## Searching crystals of the Cu3Au type that contain gold for a target minimum optical phonon frequency

In this exercise, the minimum optical phonon frequency of 11 crystals of the Cu3Au type that contain gold is calculated one candidate at a time, using PET-OMat-S in UPET 0.3.1, until one comes within 1 cm⁻¹ of 73 cm⁻¹.

Earlier calculations give the mean nearest-neighbour distance of each candidate, as listed in the table below.

```
candidate	mean nearest-neighbour distance (Å)
Al3Au	2.852
Au3Pd	2.898
VAu3	2.916
ZnAu3	2.896
AgAu3	2.935
Cu3Au	2.665
FeAu3	2.877
YAu3	3.083
CdAu3	2.970
LiAu3	2.869
NiAu3	2.838
```

To guide the choice, we rely on earlier results for crystals of the Cu3Au type that contain gold: where the mean nearest-neighbour distance is larger, the minimum optical phonon frequency is mostly lower.

We start with FeAu3. Its minimum optical phonon frequency is calculated to be 66 cm⁻¹. Too low. A smaller mean nearest-neighbour distance should help, so NiAu3 is next, with a mean nearest-neighbour distance of 2.838 Å. It gives 78 cm⁻¹. The last two results, joined by a straight line, point to a mean nearest-neighbour distance near 2.854 Å. We therefore try Al3Au (2.852 Å), the nearest remaining candidate, and obtain 73 cm⁻¹. This crystal meets the requirement, so no further candidates need to be checked.